At what pressure does the band gap of PbSb2O6 (P-31m) reach 1.71 eV, within 0.01 eV? Calculations with PBEsol in VASP answer this. Calculations can be run at 0, 3, 6 and 12 GPa and at no other settings.

Starting at 3 GPa gives a value of 1.84 eV. This is too high. One run does not show which way to go, so a second run is made at 6 GPa. It gives 1.79 eV. A linear estimate from the last two runs puts the target near 10.8 GPa. The run is made at 12 GPa, the closest available setting. The result is 1.71 eV. This lies close enough to the target of 1.71 eV. The search stops after three runs.